So for AgGaS2 (I-42d), we're looking for the share of Ga replaced by In where the lattice parameter a comes out at 5.742 Å, within 0.001 Å. The runs are r2SCAN+D4, done in the unnamed code. We can't pick any setting we like. We can run at 0, 6.25, 10 and 25 %, and only there.

Let's begin at 0 %. We get 5.734 Å.

The first run used the extreme setting. Its value came out too low. That leaves one direction. We try 6.25 % and get 5.742 Å.

That is within the tolerance. We stop here.